Objective: find the biaxial strain in the (001) plane at which the mean nearest-neighbour distance of MnFeNi5Pd (P4/mmm) reaches 2.5295 Å within 0.0010 Å. Each run is a PET-OMat-S calculation in UPET 0.3.1. Runs are available only at the following settings: -2.25, -1.5, -0.75 and 0 %.

First run: setting -2.25 %, result 2.5031 Å. The current result is too low. It is known that stretching a crystal usually moves its atoms apart. Accordingly, -1.5 % is chosen next. Result: 2.5200 Å. From a linear estimate the target lies at about -1.08 %. At -0.75 %, the nearest available setting, the value is 2.5249 Å. Assuming a linear dependence between the last two runs gives -0.05 %. The closest setting available, 0 %, yields 2.5290 Å. This meets the target: at 0 % the value is 2.5290 Å. The search used four runs.